## Crystals that contain zinc and their densities: finding the one we needed

The search ran over 13 crystals that contain zinc, looking for a density of 4.54 g/cm³ within 0.20 g/cm³. Candidates were calculated one after another with PBE in the unnamed plane-wave code. This was the mean atomic mass we already knew for each candidate:

```
candidate   structure  mean atomic mass (u)
Zn2O        CdI2 type                 48.92
ZnW3       Cu3Au type                154.22
Zn4SO3          P-4m2                 42.70
Zn5O           P4/mmm                 57.15
MgZn2S3          P3m1                 41.87
ZnS            P3_221                 48.72
Ca4Zn3         P6/mmm                 50.92
ZnCl4          P6/mmm                 41.44
Zn3Bi2         P4/mmm                122.82
Zn2CdSe3       P6_3mc                 80.01
ZnCu        CsCl type                 64.46
ZnCd2Se3         P3m1                 87.85
Zn2Cd3O5        I-4m2                 54.80
```

The choice was guided by earlier results for crystals that contain zinc, where those with a higher mean atomic mass mostly also had a higher density. The first candidate was ZnCl4, and its density came out as 1.41 g/cm³. Since the result was below the target, we moved to a higher mean atomic mass and took ZnCu (64.46 u), which gave 8.22 g/cm³. Joining the last two results with a straight line, we put the target at a mean atomic mass of roughly 52.02 u. We took Ca4Zn3, the closest one left at 50.92 u, and got 2.79 g/cm³. Going by a straight line through the two latest results, we wanted a mean atomic mass near 55.28 u. That pointed to Zn2Cd3O5, with 54.80 u, which gave 6.11 g/cm³. So this is where the search ended. From the results so far and the rule we followed, the crystal we wanted should have had a mean atomic mass between 50.92 u and 54.80 u, but none of the untried candidates fell in that range. The closest we got was Zn2Cd3O5, at 6.11 g/cm³, and that was after four runs.